Calculations with PBEsol in GPAW were used to find the strain along [0001] under uniaxial stress giving Fe6Si3Ge2Sn (P3m1) a maximum atomic spin moment of 1.142 μB, within 0.007 μB. Runs were possible only at the following settings: 0, +1.2, +2.4 and +3.6 %.

A first run at +2.4 % gave 1.245 μB. The result exceeded the target, but a single run gave no direction. A second run at 0 % gave 1.145 μB. The value lay within the tolerance, which ended the search.